Volume per atom of AlBAsN (R3m) as a function of strain along [0001] under uniaxial stress

This section describes a search for the strain along [0001] under uniaxial stress that brings the volume per atom of AlBAsN (R3m) to 12.257 Å³, within 0.010 Å³. All runs use PBEsol in ABINIT. The set of admissible settings is restricted to -3, -2, -1 and 0 %.

An initial calculation at 0 % yields 12.348 Å³. With the value too high, the relation that stretching a crystal usually gives it more volume determines the side on which to continue. The run at -2 % returns 12.166 Å³. From the last two points, a linear estimate puts the target at roughly -1.0 %. Using -1 %, the nearest available setting, the calculation gives 12.256 Å³. This is sufficiently close to 12.257 Å³, and the search concludes at this point.